Worked solution: matching the lattice parameter a of RuGe (P2_13) by choice of pressure

Problem: at which pressure does the lattice parameter a of RuGe (P2_13) reach 4.79 Å, within 0.01 Å? I answer this with r2SCAN calculations in GPAW. Only the following settings can be computed: 0, 2, 4 and 8 GPa.

My first calculation is at 0 GPa, and the result is 4.85 Å. The result is too high. I know that pressure usually shortens the lattice parameters, so the next setting is 2 GPa. It gives 4.84 Å. The last step went the right way but not far enough, so I go on to 4 GPa. It gives 4.82 Å. A linear estimate from the last two runs puts the target at about 7.0 GPa. I use the nearest setting, 8 GPa, and obtain 4.79 Å. The result lies within the tolerance, and I end the search.